## Share of Ba replaced by Sr as a means to set the lattice parameter c of BaPb (Cmcm)

The aim here is to find the share of Ba replaced by Sr that gives BaPb (Cmcm) a lattice parameter c of 6.7746 Å, within 0.0100 Å. All runs use PBE, in CP2K. The available runs are limited to 0, 25, 50, 75 and 100 %.

The first setting is 25 %. It gives 7.0006 Å. This lies above the target. To find the direction, a second run is made at 50 %. The result is 6.9391 Å. The result moved the right way, not far enough. The search goes on to 75 %, which gives 6.8565 Å. A linear estimate from the last two runs puts the target near 100 %. The closest available setting is 100 %, which gives 6.7705 Å. The result is close enough to the target. The search took four runs.